Selecting a crystal from crystals of three elements by its band gap

In this protocol the band gap of 10 crystals of three elements is calculated one crystal after the other with PBE+D3 in CP2K 2026.2 until one of them reaches 0.776 eV within 0.090 eV. The geometries entering the calculations had been obtained earlier by relaxation with PBEsol.

Already available for every candidate is the mean atomic mass, listed in the following table.

```
candidate  structure  mean atomic mass (u)
AlCu2Ag         P3m1                    65
LuPO4       I4_1/amd                    45
RbLiS2          P3m1                    39
K2PbO3          Cmcm                    56
AlInO3      P6_3/mmc                    38
Al2CuAg         P3m1                    56
AlGaS3            Cm                    39
Al3InAs4        Amm2                    62
CdAuP3          C2/m                    80
Al2InP3        I-4m2                    44
```

Among crystals of three elements, a higher mean atomic mass has in earlier results mostly gone together with a smaller band gap. The search uses this to decide which candidate to try.

For AlCu2Ag, with which the search opens, the result is 0.000 eV. The result is below the target, so we continue with K2PbO3, a candidate with a lower mean atomic mass (56 u), and obtain 1.302 eV. The straight line through the last two results hits the target near 60 u in mean atomic mass. Of the crystals left, Al3InAs4 is nearest, with 62 u. It comes out at 1.161 eV. With the target set at 0.776 eV, the computed values and the rule behind the search indicate that the crystal sought should have a mean atomic mass somewhere between 62 u and 65 u. None of the untried candidates lies in that range, so the search ends after three runs. The result that came nearest was 1.161 eV, obtained for Al3InAs4.